Matching a desired band gap among films that contain aluminium

The task is to pick out, among 11 films that contain aluminium, one with a band gap of 3.7 eV, within 0.1 eV. Each candidate is calculated in turn with PBEsol in VASP.

Earlier calculations already provide the mean nearest-neighbour distance of each candidate, listed in the table below.

| candidate | crystal structure | film | mean nearest-neighbour distance (Å) |
|---|---|---|---|
| Al4Ga2Sb3As3(11-20) | – | 9 Å, As at the surface | 2.52 |
| Al3GaBiAs3(11-20) | R3m | 6.2 Å | 2.49 |
| NbAlCo2(110) | P4/mmm | 5.9 Å | 2.48 |
| AlBPN(11-20) | R3m | 7.9 Å | 1.71 |
| Al2O3(11-20) | R-3 | 9.6 Å | 1.82 |
| Al7Co(110) | P2/m | 4.8 Å | 2.53 |
| AlGaAsN(11-20) | P3m1 | 7.1 Å | 2.00 |
| AlN(001) | rock salt | 6.1 Å | 2.01 |
| Al2In3(100) | – | 8 Å, Al at the surface | 2.87 |
| AlInSbN(11-20) | P3m1 | 3.9 Å | 2.07 |
| Al2InSb3(100) | I-4m2 | 6.7 Å | 2.70 |

For films that contain aluminium, previous calculations show that those with a larger mean nearest-neighbour distance usually have a smaller band gap, and the search makes use of this trend. The search starts with Al2In3(100), which gives 0.0 eV. The value lies below the target. A smaller mean nearest-neighbour distance is needed, and Al2O3(11-20), with 1.82 Å, gives 3.7 eV. This result is close enough to the target of 3.7 eV, which makes this crystal the one sought.